At which strain along [0001] under uniaxial stress does the volume per atom of Ti5Al2C3 (R-3m) come to 13.261 Å³, within a tolerance of 0.008 Å³? Calculations with PET-MAD-S 1.6, carried out in UPET 0.3.1, are used to answer this. Runs were possible at -1, -0.5, 0, +0.5 and +1 % only, and the discussion below is confined to these settings.

Beginning at 0 %, the first run returns 13.218 Å³.
At +0.5 %, the calculation gives 13.257 Å³. This setting was selected because the preceding value was too low and because stretching a crystal usually gives it more volume.
This is sufficiently close to the target value of 13.261 Å³, and the search ends here.